The aim of this search is to find the pressure at which the lattice parameter c of ZrAl3 (I4/mmm) reaches 16.52 Å, within 0.03 Å. Each run is an LDA calculation in CP2K. No run can be made at settings other than 0, 5, 10 and 15 GPa.

At 0 GPa, the first calculation gives 17.00 Å. So far the value is too high. It is known that pressure usually shortens the lattice parameters, and this points to 10 GPa as the next setting. The run there returns 16.54 Å. This value matches 16.52 Å within the tolerance, which ends the search.